**Matching the band gap to a target across crystals that contain magnesium**

Among 10 crystals that contain magnesium, which reaches a band gap of 1.707 eV to within 0.200 eV? Unnamed-code calculations with HSE06, one candidate at a time, will tell.

The candidates and their formation energies, as obtained in earlier calculations:

| candidate | structure | formation energy (eV/atom) |
|---|---|---|
| MgMoO4 | I4_1/a | -2.21 |
| MgInAgSe3 | Cm | -0.82 |
| Mg2InN | R-3m | -0.47 |
| MgCdPb2N4 | I-4 | 0.45 |
| MgGaInTe4 | I-4 | -0.62 |
| Mg3ZnSi2 | Pn-3m | -0.09 |
| MgSiAs2 | I-42d | -0.41 |
| MgO | R3m | -2.70 |
| Mg2TaO3 | Immm | -2.00 |
| MgHfN2 | I4_1/amd | -1.54 |

The formation energy serves as a guide here, since earlier results for crystals that contain magnesium show that a higher formation energy mostly comes with a smaller band gap.

Starting with Mg2InN, the band gap comes out at 0.000 eV. Below the target. Next is MgHfN2, whose formation energy is lower at -1.54 eV/atom, with a result of 1.795 eV. That is the crystal sought. Search complete after two runs.